We want to find the biaxial strain in the (100) plane at which BaSrTi2O6 (P4/mmm) has a maximum zone-centre phonon frequency without LO shift of 681.8 cm⁻¹, give or take 5.0 cm⁻¹. To do so, we run calculations with PBEsol in VASP. The calculations can only be carried out at a fixed set of settings, namely -1.2, 0, +1.2 and +2.4 %.

A first calculation at −1.2 % yields 756.0 cm⁻¹. The first run already used a setting at one end of the available range, and its result came out too high. That leaves only settings on one side to try, so the next run uses 0 %. It gives 716.8 cm⁻¹. If the result changed in a straight line, the target would lie at about +1.1 %. The run at +1.2 %, the nearest available setting, gives 680.4 cm⁻¹. That result lies within the tolerance, and the search ends here, after three runs.